**Screening sulfur vacancies for a chosen defect formation energy**

Among 13 sulfur vacancies, I searched for one with a defect formation energy within 0.09 eV of 2.02 eV, calculating the candidates one at a time with rev-vdW-DF2 in VASP 6.6.1. I start from the maximum shifts of a host atom obtained in earlier calculations, which the table below gives for each candidate.

| candidate | crystal structure | defect | max. shift of a host atom (Å) |
|---|---|---|---|
| VWS4 | P-6m2 | S vacancy (next to 3 W), cell of 23 atoms | 0.0 |
| WSeS | Pm | S vacancy (site 2 of 4), cell of 23 atoms | 0.1 |
| W3MoSe5S3 | P3m1 | S vacancy (site 3 of 3), cell of 35 atoms | 0.1 |
| ZrSnSeS3 | P3m1 | S vacancy (site 2 of 3), cell of 23 atoms | 0.7 |
| PtSnSe3S | Pm | S vacancy (next to 2 Pt and 1 Sn), cell of 23 atoms | 0.2 |
| WMo3SeS7 | Cm | S vacancy (site 6 of 7), cell of 23 atoms | 0.0 |
| MoSeS | P-6m2 | S vacancy, cell of 23 atoms | 0.0 |
| MoSnS4 | P-6m2 | S vacancy (next to 3 Mo), cell of 23 atoms | 0.1 |
| NbW2MoS8 | Pmm2 | S vacancy (site 3 of 4), cell of 23 atoms | 0.1 |
| MnC2S2N2 | P-1 | S vacancy, cell of 27 atoms | 0.7 |
| MnNiP2S6 | C2 | S vacancy (site 2 of 3), cell of 29 atoms | 0.3 |
| WMoTe2S2 | P-6m2 | S vacancy, cell of 23 atoms | 0.1 |
| Mo4SeS7 | P3m1 | S vacancy (site 5 of 7), cell of 35 atoms | 0.1 |

I relied on a trend seen in earlier results for sulfur vacancies: where the maximum shift of a host atom is larger, the defect formation energy mostly falls.

A first run for the S vacancy in MoSnS4 gives 3.70 eV. That is too high, so I turned next to a crystal with a larger maximum shift of a host atom: the S vacancy in ZrSnSeS3, whose maximum shift of a host atom is 0.7 Å. It gives 1.64 eV. Too low, so I looked for a smaller maximum shift of a host atom and took the S vacancy in MnNiP2S6 (0.3 Å). The result is 1.17 eV. The result for the S vacancy in MnNiP2S6 moved away from the target, against the rule of thumb, so the maximum shift of a host atom is not all that counts. I continue the search. Since the result is too low, the next candidate has a smaller maximum shift of a host atom. I chose the S vacancy in PtSnSe3S (0.2 Å), which gives 2.00 eV. This is the crystal sought, with a value that matches 2.02 eV within the tolerance.